**Search over the strain along [100] under uniaxial stress for a desired transverse strain of Ga (Cmce)**

For Ga (Cmce), the aim is a transverse strain of 0.159 % within 0.030 %. The strain along [100] under uniaxial stress is varied, and each setting is calculated with PBEsol in VASP. The calculations are restricted to the following settings: -1, -0.5, +0.5 and +1 %.

At -1 %, the starting point, the result is 0.380 %. With the value too high, the choice of the next setting follows from the fact that a crystal that is stretched in one direction usually shrinks across it. Accordingly, -0.5 % is tried next, and it yields 0.169 %. Since this matches the target of 0.159 % within the tolerance, no further runs are needed.